**Selecting from crystals that contain yttrium by entropy at 298 K**

Among 9 crystals that contain yttrium, one with an entropy at 298 K of 21 J/(K·mol of atoms), within 1 J/(K·mol of atoms), is sought. The entropy at 298 K is obtained with PET-OMAD-S in UPET 0.3.1, one candidate per run.

For each candidate, the mean atomic mass is available in advance:

```json
[
  {"candidate": "YRu3B2 (P6/mmm)", "mean atomic mass (u)": 68.96},
  {"candidate": "Y2CdHg (P4/mmm)", "mean atomic mass (u)": 122.70},
  {"candidate": "YScAlN3 (P3m1)", "mean atomic mass (u)": 33.81},
  {"candidate": "YSc3Sb4 (Pm-3m)", "mean atomic mass (u)": 88.85},
  {"candidate": "Y3AlC (Pm-3m)", "mean atomic mass (u)": 61.14},
  {"candidate": "YIr (CsCl type)", "mean atomic mass (u)": 140.56},
  {"candidate": "Y2Si2O7 (C2/m)", "mean atomic mass (u)": 31.45},
  {"candidate": "YGaN2 (P-4m2)", "mean atomic mass (u)": 46.66},
  {"candidate": "Y2BiAs (P4/mmm)", "mean atomic mass (u)": 115.43}
]
```

The choice is guided by earlier results for crystals that contain yttrium: a higher entropy at 298 K is mostly found where the mean atomic mass is higher.

1. The search starts with Y2Si2O7, which gives 17 J/(K·mol of atoms).
2. The result is too low, so the next candidate has a higher mean atomic mass: YGaN2, at 46.66 u. It gives 21 J/(K·mol of atoms).

This crystal is the one that was looked for, and the search ends here.